Calculations in SevenNet 0.13.0 with SevenNet-l3i5 give the change in volume per atom of one candidate at a time. The search covers 9 point defects in crystals that contain selenium. The target is -2.94 %, within 0.10 %. Each candidate has a known distance to the site's neighbours. These values come from earlier calculations and are listed below.

| candidate | crystal structure | defect | mean distance to neighbours (Å) |
|---|---|---|---|
| Cu2ZnSnSe4 | I-4 | Ir-doped, cell of 40 atoms | 2.41 |
| ZnSe | wurtzite | N-doped, cell of 36 atoms | 1.96 |
| MgZnSe2 | R-3m | Al-doped, cell of 28 atoms | 2.61 |
| Zn2Hg2SeS3 | P3m1 | Cl-doped, cell of 32 atoms | 2.86 |
| ZnCdSe2 | R3m | In-doped, cell of 28 atoms | 2.63 |
| Zn3Hg3TeSe5 | P3m1 | 6.67% Bi | 2.87 |
| Mg3Pb4Se4S3 | R3m | Sb-doped, cell of 42 atoms | 3.05 |
| Sn4PbSe5 | I4/mmm | 4% As | 2.99 |
| Zn4TeSe3 | P-43m | S-doped, cell of 32 atoms | 2.38 |

A rule from earlier results applies to point defects in crystals that contain selenium. Those with a larger distance to the site's neighbours mostly have a larger change in volume per atom. So the distance to the site's neighbours guides the choice.

We start with Cl-doped Zn2Hg2SeS3. The result is 2.05 %. That is too high. So a crystal with a smaller distance to the site's neighbours comes next: N-doped ZnSe, whose distance to the site's neighbours is 1.96 Å. It gives -2.90 %. Close enough. This is the crystal with a result near -2.94 %, and no more candidates are needed.